The task was to identify which of 12 crystals that contain niobium has a maximum zone-centre phonon frequency without LO shift of 158 cm⁻¹ within 20 cm⁻¹. The maximum zone-centre phonon frequency without LO shift was computed successively for individual candidates with SevenNet-l3i5 in SevenNet 0.13.0.

For all candidates, the mean atomic mass is known in advance, as listed below.

```
candidate    structure  mean atomic mass (u)
SrLiZrNbO6       F-43m                 37.47
Na3Ta2NbO9       P-3m1                 44.52
Ca2NbRuO6       P4/mmm                 37.01
HfNbC2           P-6m2                 73.85
LaNb2InO7        I-4m2                 50.14
Nb2WCN2           I4mm                 68.28
Hf3NbO8           C222                 63.03
TiTaNbC3          I4mm                 59.63
TaNbC             P3m1                 95.29
Nb2Se5          I4/mmm                 82.95
NbW          CsCl type                138.37
Nb2Ag2Se3O3         R3                 68.65
```

Earlier results for crystals that contain niobium show that those with a higher mean atomic mass mostly have a lower maximum zone-centre phonon frequency without LO shift. This trend was used to guide the choice among the candidates. For Nb2Ag2Se3O3, the first candidate, the calculation yields 602 cm⁻¹. With the value above the target, the search moved to NbW, a crystal with a higher mean atomic mass (138.37 u), which gives 151 cm⁻¹. As this value matches the target within the tolerance, the search ends with this crystal, after two runs in total.